### Search over biaxial strain in the (0001) plane for a target density in ZnCoO2 (P3m1)

Calculations with PBE in Quantum ESPRESSO 7.5 were used to determine at which biaxial strain in the (0001) plane the density of ZnCoO2 (P3m1) comes to 5.290 g/cm³, within 0.006 g/cm³. Runs are available at -0.75, 0, +0.75 and +1.5 % and at no other settings, which means the setting in question can only be one of these.

At -0.75 %, the first value obtained is 5.418 g/cm³. It is known that stretching a crystal usually lowers its density. With the current value too high, this pointed the search toward 0 %, and the run there gave 5.375 g/cm³. From a straight line through the last two runs, the target should be reached at about +1.48 %. The next run is therefore made at +1.5 %, the nearest setting available, and gives 5.288 g/cm³. This lies within the tolerance, so the search ends here after three runs.